The biaxial strain in the (0001) plane is sought at which the volume per atom of MoSe2 (P6_3/mmc) reaches 20.045 Å³, within 0.050 Å³. This is answered by calculations with CHGNet 0.3.0+D3(BJ) in the chgnet package. Available settings: -2.4, -1.2, 0, +1.2 and +2.4 %. No other settings can be run.

The starting point is 0 %. There, 19.783 Å³ is found. +2.4 % is chosen next. The reason is that the current value is too low and stretching a crystal usually gives it more volume. The run at +2.4 % gives 20.280 Å³. A straight line through the last two results points to about +1.3 %. The closest available setting, +1.2 %, gives 20.024 Å³. This is within the tolerance, and the search ends.